Selection from crystals of space group P3m1 that contain phosphorus for a given maximum zone-centre phonon frequency without LO shift

Search among 11 crystals of space group P3m1 that contain phosphorus for a maximum zone-centre phonon frequency without LO shift of 355 cm⁻¹ within 20 cm⁻¹, calculating one candidate at a time with PBEsol in VASP 6.6.1. Earlier calculations give the mean nearest-neighbour distance of each candidate:

| candidate | mean nearest-neighbour distance (Å) |
|---|---|
| AlIn2P2N | 2.2782 |
| MgHg2AsP | 2.6995 |
| AlGa3AsP3 | 2.3720 |
| InB2AsP2 | 2.0937 |
| AlIn3P4 | 2.4734 |
| GaSbAsP | 2.4866 |
| GaIn2SbP2 | 2.5071 |
| AlB2SbP2 | 2.1196 |
| Cd2PI | 2.5928 |
| Al3Ga3AsP5 | 2.3700 |
| Al2Ga3InP6 | 2.3694 |

Earlier results for crystals of space group P3m1 that contain phosphorus show that those with a larger mean nearest-neighbour distance mostly have a lower maximum zone-centre phonon frequency without LO shift. This guides the choice.

1. The first candidate, AlGa3AsP3, gives 434 cm⁻¹.
2. The result is too high, so AlIn3P4 follows, its mean nearest-neighbour distance larger at 2.4734 Å. Result 423 cm⁻¹.
3. To bring the result down, Cd2PI was tried, having a larger mean nearest-neighbour distance of 2.5928 Å. It gives 300 cm⁻¹.
4. The last two results, joined by a straight line, reach the target at a mean nearest-neighbour distance of approximately 2.5394 Å. The next candidate is therefore GaIn2SbP2 (2.5071 Å), giving 342 cm⁻¹.

This crystal meets the target of 355 cm⁻¹ within tolerance. Search ends.